### Adjusting the pressure to reach a target volume per atom in VCo2Ge (Heusler)

The question was at which pressure the volume per atom of VCo2Ge (Heusler) comes to 11.657 Å³, within 0.030 Å³. I answered it by calculations with SevenNet-0 in SevenNet 0.13.0. The calculations can only be carried out at 0, 4, 8 and 12 GPa, so the answer is limited to these settings.

The starting point was 0 GPa, where the result was 12.063 Å³. With the result too high, I relied on the fact that pressure lowers the volume per atom. That points towards 4 GPa, which gave 11.850 Å³.

A linear estimate from the last two runs places the target at about 7.6 GPa. I ran the nearest available setting, 8 GPa, and obtained 11.654 Å³. As this is within the tolerance, no further runs were needed. The search took three runs in total.

The following table summarises each run in turn, from first to last.

| pressure (GPa) | volume per atom (Å³) |
|---|---|
| 0 | 12.063 |
| 4 | 11.850 |
| 8 | 11.654 |